## Controlling the effective hole mass of CaF2 (fluorite) through the pressure

Calculations with r2SCAN in VASP 6.6.1 were used to establish the pressure at which CaF2 (fluorite) attained an effective hole mass of 1.851 mₑ, with a tolerance of 0.007 mₑ. The grid of settings comprised 0, 2, 4 and 8 GPa only.

The search began at 0 GPa, where the value was 1.983 mₑ. The starting run was made at the end of the available range, and its value was too high. Only settings on one side were left, and 4 GPa was tried next. It gave 1.910 mₑ. From the last two points, a linear estimate put the target at roughly 7.2 GPa. The closest setting, 8 GPa, was used next and gave 1.851 mₑ. The value was within the tolerance, and the search was complete after three runs.